For Al3SbAs2 (P3m1), we look for the biaxial strain in the (11-20) plane at which the minimum optical phonon frequency comes to 46.95 cm⁻¹, allowing a deviation of 0.50 cm⁻¹. Each run uses PBE in VASP 6.6.1. Calculations are available only at the following settings: -4.5, -3, -1.5 and 0 %.

A first calculation at 0 % returns 53.31 cm⁻¹. Our first choice was an extreme setting, and it produced a value that is too high. Only one side of the range is left to search. Running -3 % gives 47.28 cm⁻¹. With this result inside the tolerance, the search ends after two runs.